Candidates from a set of 15 crystals that contain yttrium are calculated in turn, with r2SCAN in the unnamed code, until one has a maximum zone-centre phonon frequency without LO shift within 20.0 cm⁻¹ of 192.7 cm⁻¹. Earlier calculations give the mean nearest-neighbour distance for every candidate. The values are as follows.

```
candidate,structure,mean nearest-neighbour distance (Å)
YN,P6_3/mmc,2.320
BaYSe2F,P4/mmm,2.697
YSc2N3,Immm,2.269
YPdSn,half-Heusler,2.864
YPt3,Cu3Au type,2.896
Y2ScGaN4,R-3m,2.289
Y2ScAg3O6,C2/m,2.104
Y3InN4,R-3m,2.410
YPtSb,half-Heusler,2.851
YSn3,Cu3Au type,3.320
Y2Sc5GaN8,P4/mmm,2.221
Y3CdN,Pm-3m,2.611
YB2,P6/mmm,2.175
YSc2AlN4,R3m,2.226
YAgO2,P6_3/mmc,2.113
```

Among crystals that contain yttrium, a larger mean nearest-neighbour distance has mostly gone with a lower maximum zone-centre phonon frequency without LO shift in earlier results. The choice of candidates follows this. The search starts with YB2, which gives 603.5 cm⁻¹. This is too high, so a crystal with a larger mean nearest-neighbour distance is next: YPt3, with 2.896 Å. It gives 196.5 cm⁻¹. This crystal is the one sought, and the search ends.